At what biaxial strain in the (0001) plane does the mean nearest-neighbour distance of SnC (P6_3mc) reach 2.212 Å, to within 0.001 Å? This is answered with a series of PBE calculations in ABINIT. Calculations can be carried out only at 0, +1.2, +2.4 and +3.6 %, so any answer is restricted to these settings.

The search begins with a run at +1.2 %. The result is 2.209 Å.

At this point the result is too low. It is known that stretching a crystal usually moves its atoms apart, so the search moves to +3.6 %, obtaining 2.215 Å.

The last two runs, joined by a straight line, point to about +2.4 %. Running at the nearest available setting, +2.4 %, gives 2.212 Å.

This lies within the tolerance, so the search ends.